### Adjusting the biaxial strain in the (001) plane until LaNi2 (cubic Laves) has the wanted maximum zone-centre phonon frequency without LO shift

The task is to find the biaxial strain in the (001) plane at which LaNi2 (cubic Laves) has a maximum zone-centre phonon frequency without LO shift of 271 cm⁻¹, within 2 cm⁻¹. I use PET-OMAD-S calculations in UPET 0.3.1 for it. Keep in mind that the setup allows -4.5, -3, -1.5 and 0 % and nothing else.

I start at 0 % and get 232 cm⁻¹.
A value below the target came from the very first run, which used an extreme setting. Only the settings on the opposite side are left, and -1.5 % is tried next, giving 239 cm⁻¹.
The value moves toward the target without reaching it, so I go on to -4.5 % and get 271 cm⁻¹.
This lies within the tolerance, so I stop the search.